Worked example: choosing from crystals of two elements by density

Worked exercise: from a list of 9 crystals of two elements, identify one with a density of 6.893 g/cm³, give or take 0.200 g/cm³. The calculations use r2SCAN in the unnamed plane-wave code and are done one by one.

The table lists the candidates together with their mean atomic masses, which are already known.

\begin{tabular}{lrr}
\hline
candidate & structure & mean atomic mass (u) \\
\hline
InAg & Imma & 111.34 \\
Ni3S4 & Fd-3m & 43.47 \\
Rh2P & antifluorite & 78.93 \\
BaRh2 & cubic Laves & 114.38 \\
HfAu3 & R-3m & 192.35 \\
InCu5 & R32 & 72.09 \\
YZn & CsCl type & 77.14 \\
NiI & rock salt & 92.80 \\
CoAg3 & Cu3Au type & 95.64 \\
\hline
\end{tabular}

Earlier results for crystals of two elements show that those with a higher mean atomic mass mostly have a higher density. We use this to guide the choice.

The search opens with HfAu3, which gives 17.405 g/cm³. The result is above the target. The next candidate should have a lower mean atomic mass, and InCu5, at 72.09 u, gives 9.182 g/cm³. Since the value is too high, we choose Ni3S4, with a lower mean atomic mass of 43.47 u, and obtain 4.880 g/cm³. Taking the results so far together with the rule that has guided the search, the crystal we are looking for should have a mean atomic mass between 43.47 u and 72.09 u. None of the candidates not yet tried falls within that range, so the search ends here. The closest result was that of Ni3S4, at 4.880 g/cm³.